We seek the pressure at which SiC (zinc blende) has an elastic constant C12 of 142.85 GPa, within 2.00 GPa. The answer comes from PET-OMAD-S calculations in UPET 0.3.1. The available settings are 0, 2, 4 and 8 GPa. No others can be used.

The search begins at 0 GPa, with a result of 134.06 GPa.

The search started from an extreme setting. That run gave a value that was too low. All remaining settings therefore lie on one side. The next choice was 4 GPa, which gave 149.58 GPa.

A linear estimate from the last two runs points to about 2.3 GPa. We run the closest setting, 2 GPa, and get 141.83 GPa.

This is close enough to the target of 142.85 GPa. The search stops here.